Selection among crystals that contain indium by minimum direct gap

Which of the 11 crystals that contain indium has a minimum direct gap of 1.10 eV, to within 0.09 eV? Calculations with PBEsol in the unnamed plane-wave code answer this, taking one candidate at a time. Known formation energy of the candidates (earlier calculations):

```
candidate	structure	formation energy (eV/atom)
V3In3N8	P-6	-0.264
La2Sc2Ga2InN7	Imm2	-0.840
Al3InSb2As2	C2	-0.228
In2S3	Cc	-0.566
Al2InN3	P-3m1	-0.722
GaInAg2S4	I-4	-0.485
Sc3Al2InN6	Cm	-1.356
NbInPb2O6	Amm2	-1.826
In2CdTe4	I-4	-0.322
YSc2In2N5	C2/m	-1.090
Sc3InN4	R-3m	-1.484
```

In earlier results for crystals that contain indium, the minimum direct gap mostly falls as the formation energy rises: a higher formation energy goes with a smaller minimum direct gap. The candidates are chosen accordingly. Calculation begins with GaInAg2S4, which gives 0.58 eV. The value is below the target, which calls for a lower formation energy. La2Sc2Ga2InN7, at −0.840 eV/atom, gives 0.52 eV. Deviation: the result for La2Sc2Ga2InN7 lies further from the target, although its formation energy suggested otherwise. The formation energy is not decisive by itself. The search is continued. Since the value lies below the target, Sc3Al2InN6 is chosen for its lower formation energy of −1.356 eV/atom. It yields 1.18 eV. With 1.18 eV, Sc3Al2InN6 meets the target of 1.10 eV after three runs.